A target minimum direct gap among crystals that contain gallium

Which of 9 crystals that contain gallium has a minimum direct gap of 7.792 eV, within 0.080 eV? We calculated the minimum direct gap for one candidate at a time with GLLB-SC in GPAW. Before the calculations, the structures were relaxed using LDA. For all candidates the mean atomic mass is already available:

| candidate | structure | mean atomic mass (u) |
|---|---|---|
| AlGa6InAs6P2 | Cm | 67 |
| GaBP2 | R3m | 36 |
| GaAlP2 | P3m1 | 40 |
| Ga2AsP | P3m1 | 61 |
| Ga2AsP | Pm | 61 |
| Sc3GaO6 | R3 | 30 |
| Ga2InAs3 | Imm2 | 80 |
| GaAlSb2 | R3m | 85 |
| GaAlAs2 | Pmc2_1 | 62 |

Among earlier results for crystals that contain gallium, those with a higher mean atomic mass mostly have a smaller minimum direct gap, which guides the choice here.

1. The first candidate is Ga2InAs3, with a minimum direct gap of 0.719 eV.
2. Since the value falls short, we chose Sc3GaO6, with a lower mean atomic mass of 30 u, and obtained 7.777 eV.

This meets the target of 7.792 eV, so it is the crystal in question.